The question is which pressure gives CaMgC2O6 (R-3) a band gap of 5.885 eV, within 0.004 eV. It is answered by calculations with SCAN, carried out in GPAW 26.7.0. The geometries were taken from an earlier relaxation with PBEsol. Calculations are available only at the following settings: 0, 3, 6 and 9 GPa.

A first calculation at 0 GPa gives 5.822 eV. With the first value too low at an end of the available range, all remaining settings lie on one side of it. Next comes 3 GPa, at which the result is 5.857 eV. A linear estimate from the last two runs puts the target at about 5.4 GPa. The closest setting available is 6 GPa, and it gives 5.884 eV. The result agrees with the target of 5.885 eV within the tolerance, so the search stops here.

Below, the runs set out above are listed in full, in the order in which they were made.

| pressure (GPa) | band gap (eV) |
|---|---|
| 0 | 5.822 |
| 3 | 5.857 |
| 6 | 5.884 |